## Identifying a crystal of suitable bulk modulus among crystals that contain rubidium

Among 10 crystals that contain rubidium, the aim is to find one whose bulk modulus equals 13 GPa to within 1 GPa. Candidates are calculated one after another with MACE-MPA-0 in MACE 0.3.16. The table below lists the formation energy of every candidate, taken from earlier calculations.

```
candidate          formation energy (eV/atom)
RbKSn2O3 (R-3m)                        -1.556
Rb2Y2S3O (Pm)                          -2.046
Rb4SeS4 (P-43m)                        -0.675
Rb8SiGeO8 (P1)                         -1.888
Rb2KTa3O9 (P3m1)                       -2.749
Rb2KAuO (P4/mmm)                       -0.756
Rb6BiAs (P4/mmm)                       -0.251
RbSn2Sb3O12 (R-3)                      -1.513
Rb4CuIrC4 (P-3m1)                       0.097
RbTiSeO (Pmm2)                         -1.630
```

For crystals that contain rubidium, earlier results indicate that the formation energy and the bulk modulus mostly move in opposite directions: a higher formation energy tends to accompany a smaller value of bulk modulus. The choice of candidates follows this.

Starting with Rb2Y2S3O, the bulk modulus is found to be 39 GPa. The result lies above the target. The search therefore moves to RbSn2Sb3O12, whose formation energy is higher at -1.513 eV/atom, and obtains 29 GPa. From a linear estimate, the target corresponds to a formation energy of about -0.660 eV/atom. The search continues with Rb4SeS4, whose formation energy of -0.675 eV/atom is nearest, and obtains 13 GPa. With this result the search for a crystal matching 13 GPa is complete.